For Hf2VRe3 (P6_3/mmc), we search for the share of Hf replaced by Zr that gives a density of states near the Fermi level of 0.767 states/eV per atom within 0.004 states/eV per atom, calculating each setting with PBE in Quantum ESPRESSO. Keep in mind that calculations are available only at 0, 25, 50, 75 and 100 %, so the answer has to be one of these settings.

The calculation at 75 % comes out at 0.810 states/eV per atom. The value is above the target. With only one point we cannot yet tell the direction, so we try 50 %, which gives 0.787 states/eV per atom.

A straight line through the last two runs reaches the target at about 28 %. The nearest available setting is 25 %, which gives 0.767 states/eV per atom. The target is met within the tolerance, and the search is complete.